We seek the pressure at which ZrH2 (I4/mmm) has a basal-plane phonon-limited resistivity at 300 K of 8.83 μΩ cm, within 0.20 μΩ cm. The calculations use PBEsol in the unnamed plane-wave code. The available settings are 0, 4, 8 and 16 GPa. No others can be used.

First run: at 0 GPa, the value is 12.88 μΩ cm. An extreme setting was tried first. The value there is too high. Only one direction is left open. Setting 4 GPa is run next. It yields 11.46 μΩ cm. Draw a straight line through the last two points. It meets the target near 11.4 GPa. At 8 GPa, the closest setting, we get 10.42 μΩ cm. From the last two runs, a straight line gives about 14.1 GPa. We take 16 GPa, the nearest setting. It returns 8.84 μΩ cm. This matches the target of 8.83 μΩ cm within the tolerance. The search ends after four runs.